Question: at which biaxial strain in the (001) plane does the band gap of SiGe2SnO8 (Pm) reach 3.528 eV, within 0.010 eV? We answer this with HSE06@PBE calculations in GPAW 26.7.0. All calculations start from structures relaxed with PBEsol. The list of possible settings is fixed: -1, -0.5, 0, +0.5 and +1 %. Runs at other settings are not possible.

The search begins at 0 %, with a result of 3.593 eV. The result lies above the target. A second run at +0.5 % should show the direction. It gives 3.521 eV. That is close enough to 3.528 eV. We stop after two runs.